Which pressure brings the minimum direct gap of SiCO4 (Cmmm) to 2.447 eV? We accept anything within 0.010 eV. To find out, we run optB88-vdW in VASP. One point on the geometry. The structures come from an earlier relaxation with PBE+D3(BJ). The catch is that runs exist for 0, 1, 2 and 3 GPa and for nothing in between.

The first run is at 2 GPa. It gives 2.375 eV. The result is too low. We need a second point to see the trend. At 0 GPa we get 2.525 eV. Use the last two points for a linear estimate. That gives about 1.0 GPa. The available setting nearest to it is 1 GPa, with 2.448 eV. That is close enough to the target. The search took three runs.